Picking one crystal from crystals that contain gallium by its minimum optical phonon frequency

Goal: find which of 11 crystals that contain gallium has a minimum optical phonon frequency of 254 cm⁻¹, within 4 cm⁻¹. The minimum optical phonon frequency is calculated for one candidate at a time with WC in GPAW 26.7.0. Each candidate is listed with its mean atomic mass, which is already known.

| candidate | structure | mean atomic mass (u) |
|---|---|---|
| AlGaPN | R3m | 35 |
| Ga3AlAs4 | P-43m | 67 |
| GaP | wurtzite | 50 |
| AlGaSbP | P3m1 | 62 |
| Ga3AsP2 | P3m1 | 58 |
| GaBN2 | R3m | 27 |
| Ga2AsP | R3m | 61 |
| Ga5As4P | I-4 | 68 |
| GaBP2 | P-4m2 | 36 |
| GaAs | wurtzite | 72 |
| BaGaGeH | P3m1 | 70 |

In crystals that contain gallium, mean atomic mass is a useful guide, since earlier results mostly pair a higher mean atomic mass with a lower minimum optical phonon frequency.

1. First candidate: BaGaGeH, with a minimum optical phonon frequency of 104 cm⁻¹.
2. That is below the target, so the next candidate should have a lower mean atomic mass: GaBN2, whose mean atomic mass is 27 u. It gives 252 cm⁻¹.

The search ends here, with this crystal as the answer.